Finding the pressure that gives In5Ni2Ag2Bi (P3m1) the wanted change in volume per atom

Using CP2K with LDA, I searched for the pressure at which the change in volume per atom of In5Ni2Ag2Bi (P3m1) comes to −0.6 %, within 0.1 %. Calculations were possible at 0.5, 1, 1.5 and 2 GPa, and at no other settings.

At 1.5 GPa the result is −1.8 %. The value is below the target, but one run says nothing about the slope. A second run at 2 GPa gives −2.4 %. A linear estimate gives about 0.50 GPa. The closest available setting is 0.5 GPa, with −0.6 %. Good enough. The search ends here, after three runs in total.